Workflow record: mean nearest-neighbour distance of Sr2HfTiO6 (P4/mmm) controlled by pressure

Runs with PBE in VASP 6.6.1 were made to find the pressure at which Sr2HfTiO6 (P4/mmm) had a mean nearest-neighbour distance of 2.1193 Å, within 0.0020 Å. Only the settings 0, 3, 6 and 9 GPa were available for the runs.

The first run, at 0 GPa, gave 2.1528 Å.

At this point the result was too high. It is known that pressure usually brings the atoms closer together. The search therefore moved to 6 GPa, which gave 2.1299 Å.

Following a straight line through the last two points, the target was expected at about 8.8 GPa. The next run, at 9 GPa, gave 2.1196 Å.

This value was accepted as within the tolerance, which ended the search.